Calculations with PET-OMat-S, carried out in UPET, are used to find the biaxial strain in the (0001) plane that brings the strain normal to the plane of FeNi4Pt (P3m1) to -0.394 %, within 0.070 %. Of all possible settings, only -1, -0.5, +0.5 and +1 % are covered by calculations.

A first calculation at -0.5 % returns 0.371 %.

It is known that a crystal that is stretched in a plane usually gets thinner across it. With the current value too high, the next run uses +1 % and yields -0.756 %.

Drawing a straight line through the two latest results puts the target near +0.52 %. At +0.5 %, the nearest setting, the result is -0.376 %.

With that, the result lies within the tolerance, and the search stops after three runs.